# A screen of crystals of space group P-3m1 for a chosen elastic constant C33

This search looks among 11 crystals of space group P-3m1 for one whose elastic constant C33 equals 804.20 GPa, within 20.00 GPa. Candidates are calculated one after the other with PBEsol in the unnamed code. The table below lists the mean nearest-neighbour distance of each candidate, taken from earlier calculations.

| candidate | mean nearest-neighbour distance (Å) |
|---|---|
| Ba3ZrSn2O9 | 2.234 |
| La2Se3 | 2.969 |
| Ti3Mo3P4C2 | 2.332 |
| Sc2Se3 | 2.632 |
| ZrHf2CN2 | 2.275 |
| HfTi2CN2 | 2.164 |
| TaMo2 | 2.732 |
| VMo3N4 | 2.120 |
| Y2Se3 | 2.821 |
| Sn3SeS2 | 2.892 |
| Ca2MgO3 | 2.277 |

Earlier results for crystals of space group P-3m1 show that those with a larger mean nearest-neighbour distance mostly have a lower elastic constant C33. The next candidate is chosen with this in mind.

The search begins with Sn3SeS2, which gives 79.61 GPa.

To bring the value up, the next candidate should have a smaller mean nearest-neighbour distance. The choice is VMo3N4, at 2.120 Å, which gives 803.69 GPa.

The target of 804.20 GPa is met by VMo3N4, with a calculated value of 803.69 GPa.